A crystal among crystals with the zinc-blende structure with the target linear thermal expansion coefficient at 300 K

Here is how I searched 11 crystals with the zinc-blende structure for a linear thermal expansion coefficient at 300 K of 2.33 ×10⁻⁶/K, to within 0.20 ×10⁻⁶/K. Each candidate was calculated separately with PET-OMAD-S in UPET 0.3.1.

The table below lists the shear modulus of each candidate, which I took from earlier calculations.

<table>
<tr><th>candidate</th><th>shear modulus (GPa)</th></tr>
<tr><td>CdS</td><td>16.5</td></tr>
<tr><td>TiN</td><td>71.5</td></tr>
<tr><td>MgS</td><td>17.7</td></tr>
<tr><td>CuI</td><td>15.2</td></tr>
<tr><td>SiC</td><td>172.2</td></tr>
<tr><td>BaO</td><td>3.0</td></tr>
<tr><td>BeTe</td><td>38.4</td></tr>
<tr><td>SnC</td><td>80.4</td></tr>
<tr><td>BeS</td><td>62.6</td></tr>
<tr><td>GeC</td><td>141.6</td></tr>
<tr><td>TaC</td><td>72.0</td></tr>
</table>

From what we already know about crystals with the zinc-blende structure, a smaller linear thermal expansion coefficient at 300 K usually comes with a higher shear modulus. That guided the next pick.

First up was CuI, at 13.14 ×10⁻⁶/K.

That was too high. I tried SiC next, with a shear modulus of 172.2 GPa, which is higher, and found 2.38 ×10⁻⁶/K.

SiC comes out at 2.38 ×10⁻⁶/K, so the search ended there, after two runs in all.